AuSn (NiAs type): lattice parameter c as controlled by share of Au replaced by Ni

Target: a lattice parameter c of 5.068 Å ± 0.010 Å for AuSn (NiAs type). The setting varied is share of Au replaced by Ni, and each run is an r2SCAN calculation in the unnamed code. The available settings are limited to 0, 16.7, 50, 83.3 and 100 %.

At 100 %, the starting point, the result is 5.041 Å. An undershoot at the very first run, which used the outermost setting, leaves a single direction open. Moving one step in that direction, to 50 %, gives 5.296 Å. With 50 % and 100 % on either side of the target, 83.3 % is chosen in between, yielding 5.110 Å. Between the neighbouring settings 83.3 % and 100 % the result passes through 5.068 Å, but no available setting lands within the tolerance. The best is 100 %, which gave 5.041 Å. By linear interpolation the target would be reached at about 93 %.